The target is a density of 5.118 g/cm³ for GaIn2As2P (P3m1), with an accepted deviation of 0.004 g/cm³. The required strain along [0001] under uniaxial stress is found from a series of r2SCAN calculations in GPAW. Runs are possible at the following settings only: 0, +1, +2 and +3 %.

Starting at 0 %, the first result is 5.179 g/cm³. The value obtained so far is too high. Since stretching a crystal usually lowers its density, the next run is made with +1 %, which gives 5.149 g/cm³. The last two runs are joined by a straight line, which meets the target at roughly +2.0 %. A run at +2 %, the nearest available setting, yields 5.120 g/cm³. This result is accepted as within the tolerance, and the search is concluded.